**Searching crystals that contain silicon for a given minimum direct gap**

We want to find, among 15 crystals that contain silicon, one with a minimum direct gap of 1.410 eV (within 0.200 eV). Each candidate is calculated in turn using PBE+D3 in GPAW. Before these calculations, the structures had been relaxed with a different method, PBEsol. Here is the mean atomic mass of every candidate, which is already available.

| candidate | mean atomic mass (u) |
|---|---|
| SiGeSn2O8 (P3) | 38.8 |
| SiC (zinc blende) | 20.0 |
| SiO2 (P6_422) | 20.0 |
| SiGeSnSe6 (P2) | 77.0 |
| SiO2 (P2_13) | 20.0 |
| Si3GeO8 (C2/m) | 23.7 |
| Si2SnO6 (C222) | 30.1 |
| SiGeSnO6 (P2) | 35.0 |
| SiGe2SnO8 (C2/m) | 35.0 |
| ZnSiN2 (P3m1) | 30.4 |
| Si2N2O (Cmc2_1) | 20.0 |
| SiO2 (P4_12_12) | 20.0 |
| SiO2 (P6_222) | 20.0 |
| SiGeSnS6 (P2) | 45.8 |
| SiO2 (Ima2) | 20.0 |

In crystals that contain silicon, the mean atomic mass and minimum direct gap have tended to move in opposite directions in earlier results: a higher mean atomic mass mostly means a smaller minimum direct gap. That guides the search. The first candidate, SiGeSnO6, gives 2.958 eV. That is too high, so the next candidate should have a higher mean atomic mass: SiGeSnS6, with 45.8 u. It gives 1.107 eV. The linear estimate from the last two results is a mean atomic mass of roughly 44.0 u. SiGeSn2O8, with 38.8 u, is the closest of those left, and its result is 2.804 eV. So the search stops here without a hit. From what we have computed and the rule we followed, the mean atomic mass of the wanted crystal should lie between 38.8 u and 45.8 u. None of the remaining untried candidates lies there, and the nearest value we found was 1.107 eV, for SiGeSnS6.